Suppose we want the work function of Mn2AlB2 (Cmmm) to be 4.599 eV, give or take 0.004 eV. What thickness of a film with (100) faces is needed? Calculations with PBEsol, using VASP, will tell us. You cannot pick any setting you like, though. A run can be carried out at 5.7, 7.2, 8.6 and 10.1 Å only.

Our first calculation is at 5.7 Å. The result is 4.287 eV. As the first run was made at an end of the range and fell short, there is just one direction left to explore. Trying 7.2 Å gives 4.585 eV.

The last step went the right way but not far enough, so we go further, to 8.6 Å. This gives 4.596 eV. That is close enough. The answer is 8.6 Å, giving 4.596 eV, found in three runs.